The task is to find the strain along [110] under uniaxial stress at which the uniaxial stress of Li3PS4 (I-42m) reaches 0.25 GPa, within 0.06 GPa. This is determined by calculations with PET-OMat-S in UPET 0.3.1. Permitted settings for the runs: -2, -1, +1 and +2 %.

Run 1 at −2 % gives −0.70 GPa. So far the value is too low. It is known that more stretching needs more tensile stress. The next setting is therefore −1 %, which gives −0.32 GPa.

A straight line through the last two runs reaches the target at about +0.5 %. The nearest available setting is +1 %, which gives 0.23 GPa. The deviation from the target is within the tolerance, which ends the search.